**Tuning the band gap of YAlO3 (R-3c) by biaxial strain in the (0001) plane**

The aim is to find the biaxial strain in the (0001) plane that gives YAlO3 (R-3c) a band gap of 5.160 eV, to within 0.008 eV. Runs with PBE in FLEUR settle the question. Each crystal structure had first been relaxed with PBEsol, and these calculations build on that. Runs are available only at the following settings: -0.5, 0, +0.5 and +1 %.

The search starts at 0 %, which gives 5.119 eV. Since the result lies below the target and one run says nothing about the trend, a second run is made at +1 %. It yields 5.005 eV.

A linear estimate based on the last two runs suggests -0.36 %. Since -0.5 % is the nearest setting available, that is where the next run goes. It gives 5.159 eV. This is close enough to 5.160 eV, so no further runs are needed.